We look for the share of Zn replaced by Cd at which the volume per atom of ZnSe (P4/nmm) reaches 23.7 Å³, within 0.2 Å³, and answer this with PBE+D3(BJ) calculations in the unnamed plane-wave code. We restrict the search to 0, 25, 50, 75 and 100 %, since the setup allows runs at these settings only.

The first run, at 25 %, gives 22.2 Å³. This is too low, and one run does not show which way to go, so we make a second run at 75 %. It gives 23.4 Å³.

The change goes the right way but does not reach the target yet. A run further on, at 100 %, gives 24.2 Å³. The target of 23.7 Å³ lies between the results for 75 % and 100 %, two neighbouring settings, but neither result falls within the tolerance. The closest is 75 %, with 23.4 Å³. A straight line between the two results reaches the target at about 84 %.

We list the runs from this report in the table below, keeping the order in which they were made.

```
share replaced (%)  volume per atom (Å³)
25                                  22.2
75                                  23.4
100                                 24.2
```